**Looking through crystals that contain palladium for the right maximum atomic spin moment**

Which of these 12 crystals that contain palladium has a maximum atomic spin moment of 2.751 μB, within 0.060 μB? We calculate the maximum atomic spin moment one candidate at a time with LDA in Quantum ESPRESSO 7.5. For the geometry, we relied on structures relaxed earlier with PBEsol.

Here is the density of states near the Fermi level of every candidate, as found in earlier calculations.

| candidate | DOS within 0.2 eV of the Fermi level (states/eV per atom) |
|---|---|
| Co2Ni2Pd (R-3m) | 1.23 |
| Fe4Co5Pd (Cmmm) | 1.38 |
| FeCoPdPt (Pmmm) | 0.82 |
| Co5Ni4Pd (P3m1) | 1.03 |
| FeNiPd (Imm2) | 0.75 |
| FePdPt2 (P4/mmm) | 1.24 |
| Fe4Co2NiPd (P4mm) | 0.98 |
| FeNiPdPt (Pmmm) | 0.93 |
| NiPd (P4/mmm) | 1.68 |
| AlFePdRh (Pmmm) | 0.97 |
| MnFePd6 (P4/mmm) | 0.77 |
| CoNi2Pd (P3m1) | 1.39 |

Previous calculations on crystals that contain palladium show a pattern: where the density of states near the Fermi level is higher, the maximum atomic spin moment is mostly smaller. This steers our choice.

1. The search opens with FeNiPd. Its maximum atomic spin moment is 2.821 μB.
2. Too high. Going to a higher density of states near the Fermi level, we tried MnFePd6 (0.77 states/eV per atom) and got 3.752 μB.
3. For MnFePd6 the result moved away from the target, which shows that the density of states near the Fermi level alone does not settle it. The search continues. To bring the value down to the target, we chose a crystal with a higher density of states near the Fermi level, namely Co5Ni4Pd at 1.03 states/eV per atom. The result is 1.790 μB.
4. From the last two points, a straight line suggests a density of states near the Fermi level of about 0.90 states/eV per atom. We picked FeNiPdPt, the closest remaining candidate at 0.93 states/eV per atom, and got 3.120 μB.
5. Drawing a straight line through the two latest results, the target should sit at a density of states near the Fermi level of roughly 0.96 states/eV per atom. Among those left, AlFePdRh is nearest at 0.97 states/eV per atom. Its result is 2.915 μB.
6. That is too high, so we moved to a crystal with a higher density of states near the Fermi level: Fe4Co2NiPd, at 0.98 states/eV per atom. It gives 2.762 μB.

This is the one we were looking for, found after six runs.